**A crystal with a set transverse speed of sound, sought among crystals that contain cadmium**

Using MACE-MPA-0 in MACE, we calculate the transverse speed of sound of one candidate after another from 11 crystals that contain cadmium until one comes within 0.03 km/s of 1.57 km/s.

Previous calculations provide the volume per atom of each candidate, and the table below gathers them together.

| candidate | structure | volume per atom (Å³) |
|---|---|---|
| ZnCdGe2O4 | Cm | 16.06 |
| Cd2SO | P4/mmm | 17.00 |
| CdSnAs2 | P-4m2 | 29.59 |
| Cd3TeSeS | P3m1 | 30.96 |
| CdPb4Te5 | C2/m | 33.95 |
| YCdBrO2 | P2_1/m | 21.82 |
| Mg4CdTe4Se | R-3m | 25.97 |
| Be3CdO4 | I-42m | 9.04 |
| MgZn3Cd3O7 | Cm | 14.13 |
| CdCuAgSiS4 | I-4 | 21.18 |
| ZnCdNiO3 | Imm2 | 13.73 |

Since earlier results for crystals that contain cadmium show the transverse speed of sound mostly to be lower when the volume per atom is larger, the candidates are chosen with this in mind.

The first candidate is CdCuAgSiS4, whose transverse speed of sound comes out as 2.14 km/s. That is too high, so the next candidate is a crystal with a larger volume per atom: CdSnAs2, whose volume per atom is 29.59 Å³. It gives 1.52 km/s. Since the value falls short of the target, the next candidate should have a smaller volume per atom. This is Mg4CdTe4Se, at 25.97 Å³, which yields 2.07 km/s. At this point the search stops. To fit, a crystal would need a volume per atom somewhere between 25.97 Å³ and 29.59 Å³, as the rule behind the search and the values obtained so far suggest. None of the untried candidates has a volume per atom in that interval. The nearest value was 1.52 km/s, for CdSnAs2.